Among 13 crystals of space group P6/mmm we look for a crystal whose density is 12.4 g/cm³ to within 0.4 g/cm³. Each candidate is calculated separately with PET-OMAD-S, using UPET. The mean atomic mass of each candidate is known beforehand. The values are:

| candidate | mean atomic mass (u) |
|---|---|
| VB2 | 24 |
| Mg3ScB8 | 17 |
| AgC6 | 26 |
| NaAlPt3 | 127 |
| LiCu5 | 54 |
| YCo3B2 | 48 |
| Zr5Hf | 106 |
| Hf | 178 |
| ZrP2 | 51 |
| Hf3NbB8 | 60 |
| LaCu5 | 76 |
| AuC6 | 38 |
| CuC6 | 19 |

The choice is guided by a trend seen in earlier results for crystals of space group P6/mmm: where the mean atomic mass is higher, the density is mostly higher.

The search begins with LiCu5, and the result is 6.8 g/cm³.

The last value is too low. Choosing a higher mean atomic mass leads to NaAlPt3, with a mean atomic mass of 127 u, which gives 12.6 g/cm³.

With a result this close to 12.4 g/cm³, this crystal is the one looked for, and the search is complete.